### Adjusting the mean nearest-neighbour distance of WMo2C3 (P-6m2) by strain along [1-100] under uniaxial stress

For WMo2C3 (P-6m2), the task is to locate the strain along [1-100] under uniaxial stress that gives a mean nearest-neighbour distance of 2.1875 Å, with a tolerance of 0.0009 Å. The runs are done with PET-MAD-S 1.6 in UPET 0.3.1. Runs exist for -2, -1, 0, +1 and +2 % and for no other settings, so the question has to be answered on this grid.

Our first run is at 0 %. It gives 2.1965 Å. As stretching a crystal usually moves its atoms apart, and the present value is too high, the search moves towards −2 %. With this setting we obtain 2.1785 Å. A straight line through the last two runs reaches the target at about −1.0 %. The nearest setting available is −1 %, which gives 2.1871 Å. This agrees with the target within the tolerance, which concludes the search.